Using PW91 in VASP 6.6.1, we went through 10 crystals that contain zinc one candidate at a time, looking for one with a band gap of 1.358 eV, within 0.060 eV. Structural relaxation was carried out separately, with PBEsol, ahead of these calculations.

We start from the mean atomic mass, known in advance for all candidates:

| candidate | structure | mean atomic mass (u) |
|---|---|---|
| ZnBeHg2 | P2_1 | 118.9 |
| ZnHg4S5 | I-4m2 | 102.8 |
| Zn2InCuS4 | I-42m | 54.7 |
| ZnCdSeS | R3m | 72.2 |
| Zn2GaCuS4 | I-42m | 49.0 |
| Zn2HgTe2Se | P3m1 | 110.9 |
| Ti6ZnAlC2 | P4/mmm | 40.4 |
| NaScZn4As4 | P2/m | 62.9 |
| MgZnO2 | P3m1 | 30.4 |
| Mg3Zn5O8 | P3m1 | 33.0 |

For crystals that contain zinc, earlier results indicate that the band gap is mostly smaller where the mean atomic mass is higher. We rely on this when choosing candidates.

First in line is Ti6ZnAlC2. Its band gap is 0.000 eV. The value lies below the target, so we move to MgZnO2, whose lower mean atomic mass of 30.4 u should help. It gives 1.816 eV. Drawing a straight line through the last two points, we expect the target at a mean atomic mass of roughly 32.9 u. Mg3Zn5O8, at 33.0 u, is the nearest of those remaining and gives 1.384 eV. That result lies within the tolerance, which makes this crystal the one sought. The search took three runs in total.